## The mean nearest-neighbour distance of Al3InSb4 (Amm2) as the strain along [001] under uniaxial stress is varied

At which strain along [001] under uniaxial stress does the mean nearest-neighbour distance of Al3InSb4 (Amm2) come to 2.706 Å, within 0.001 Å? We answered this with PBE calculations in GPAW 26.7.0. Only -1, 0, +1 and +2 % are available as settings for the runs.

We started at +2 %. This gives 2.715 Å. It is known that stretching a crystal usually moves its atoms apart. The result so far was too high, so the next setting was +1 %. This gave 2.712 Å. A straight line through the last two runs points to about -1.0 %. The run at -1 %, the nearest setting, gives 2.706 Å. The result is close enough to 2.706 Å, so no further runs were needed.